Finding the biaxial strain in the (001) plane that gives Si11Ge5 (Pm) a chosen mean nearest-neighbour distance

At which biaxial strain in the (001) plane does the mean nearest-neighbour distance of Si11Ge5 (Pm) reach 2.365 Å, to within 0.001 Å? Calculations with r2SCAN in VASP are used to find out. Runs are possible at -1, -0.5, 0, +0.5 and +1 % and at no other settings.

We begin at 0 %, which gives 2.370 Å. The current value is too high. It is known that stretching a crystal usually moves its atoms apart, so the appropriate next step is -1 %, for which the value is 2.360 Å. A linear estimate from the last two runs puts the target at roughly -0.50 %. We therefore run at -0.5 %, the closest available setting, and obtain 2.365 Å. That is close enough to the target to count, and the search ends here.